The task is to identify, among 16 crystals of space group C2, one with a formation energy of −1.757 eV/atom within 0.100 eV/atom. Calculations with MACE-MPA-0 in MACE 0.3.16 are carried out for one candidate at a time. Earlier calculations give the following values of the mean nearest-neighbour distance for the candidates.

| candidate | mean nearest-neighbour distance (Å) |
|---|---|
| Si3Ge2O10 | 1.6559 |
| MgZn5O6 | 1.9972 |
| NaLiTaNbO6 | 2.0185 |
| Si4GeSnO12 | 1.6571 |
| TiGe2O6 | 1.7651 |
| ZrHf2Si2SnO12 | 1.7716 |
| HfZnSi2O7 | 1.7138 |
| ZrHfTi2Cr2N6 | 2.0905 |
| SrCdAg4O4 | 2.1414 |
| TiSi2CO8 | 1.5530 |
| AgAuSn3 | 2.8567 |
| Li2Ga2TeS3 | 2.3892 |
| HfSiO4 | 1.7605 |
| Ge7Sn5 | 2.6179 |
| Mg2SiSnN4 | 1.9107 |
| Ti2GaSeS2 | 2.4834 |

For crystals of space group C2, a larger mean nearest-neighbour distance has mostly been accompanied by a higher formation energy in earlier results. This relation is used to direct the search.

The search started from Li2Ga2TeS3, for which the calculated formation energy is −0.908 eV/atom. As the value is too high, the search moved to a smaller mean nearest-neighbour distance, taking ZrHfTi2Cr2N6 (2.0905 Å). The outcome was −1.288 eV/atom. From a linear estimate through the last two points, a mean nearest-neighbour distance of about 1.7218 Å is expected to meet the target. HfZnSi2O7, with 1.7138 Å, lies closest, and it gave −2.900 eV/atom. A straight line through the last two results places the target at a mean nearest-neighbour distance of about 1.9809 Å. Of the remaining candidates, MgZn5O6 comes nearest, at 1.9972 Å, and it gave −1.768 eV/atom. This crystal meets the requirement, and the search is accordingly closed.